The target is a lattice parameter c of 7.043 Å for VNi3 (I4/mmm), with a tolerance of 0.007 Å. The setting varied is the pressure. Each run uses MACE-MPA-0 in MACE. Runs were possible only at the settings 0, 4, 8 and 16 GPa.

At 0 GPa, the calculation yields 7.194 Å. The value obtained so far is too high. Since pressure usually shortens the lattice parameters, the search moves to 4 GPa. This run gives 7.153 Å.

A straight line through the last two runs reaches the target at about 14.7 GPa. The nearest available setting is 16 GPa. It gives 7.047 Å. The result is within the tolerance. No further runs are needed.